Among 12 crystals of three elements, we look for one whose maximum zone-centre phonon frequency without LO shift equals 153.6 cm⁻¹ within 20.0 cm⁻¹. UPET calculates the maximum zone-centre phonon frequency without LO shift at the PET-MAD-S 1.6 level for one candidate at a time. The following table gives the bulk modulus of the candidates, taken from earlier calculations.

| candidate | structure | bulk modulus (GPa) |
|---|---|---|
| Mg4AlSb | R-3m | 43.9 |
| Sc4AlN5 | R-3m | 210.2 |
| Cd5Te4Se | I-4 | 39.3 |
| Zr2N2O | I4/mmm | 142.1 |
| Ga5Sb4N | I-4 | 59.2 |
| WSiC2 | P-4m2 | 223.3 |
| NaAsF4 | Cmmm | 49.3 |
| Zn2TeS | P3m1 | 58.1 |
| NaAgF2 | P4/mmm | 60.1 |
| TiPt3Si4 | Pm | 152.0 |
| LaIn2Sn | P4/mmm | 42.3 |
| In2BrF | P4/mmm | 20.7 |

Within crystals of three elements, a higher bulk modulus mostly means a higher maximum zone-centre phonon frequency without LO shift, as earlier results show. This trend steers the selection.

Starting with Zn2TeS, we obtain 291.1 cm⁻¹. To bring the value down, we pick a crystal with a lower bulk modulus, In2BrF at 20.7 GPa. It gives 98.8 cm⁻¹. From the last two results, a linear estimate gives a bulk modulus of about 31.4 GPa. The closest candidate left is Cd5Te4Se (39.3 GPa), which gives 165.0 cm⁻¹. That value meets the target, which identifies this crystal and ends the search.